This section describes how I searched for the pressure at which the minimum direct gap of Ba2SrSi6N2O12 (P3) equals 6.580 eV within 0.020 eV, with calculations at the HSE06@PBE level in GPAW 26.7.0. The crystal structures had been relaxed with r2SCAN before these calculations. Only 0, 3, 6 and 12 GPa can be used as settings.

At 3 GPa, the first calculation yields 6.744 eV.

This is above the target, and a single run does not show which way to go, so I made a second run at 6 GPa. It gives 6.876 eV.

A straight line through the last two runs reaches the target at about -0.7 GPa. The nearest available setting is 0 GPa, which gives 6.581 eV.

The value is within the tolerance, so the search was complete after three runs.